Question: at which biaxial strain in the (0001) plane does the mean nearest-neighbour distance of Ga2InP3 (P3m1) reach 2.3867 Å, within 0.0004 Å? Calculations with PBEsol+D3(BJ) in GPAW 26.7.0 are used to find out. Calculations are limited to 0, +0.5, +1 and +1.5 %.

First run at 0 %: 2.3778 Å. So far the value is too low. Known from physics: stretching a crystal usually moves its atoms apart. Next run uses +1 % and gives 2.3837 Å. Drawing a straight line through the two latest results points to roughly +1.51 %. At +1.5 %, the nearest setting, the value is 2.3866 Å. Target reached, and the search ends after three runs.

All runs described above are listed below in the order they were made.

```
strain (%),mean nearest-neighbour distance (Å)
0,2.3778
1,2.3837
1.5,2.3866
```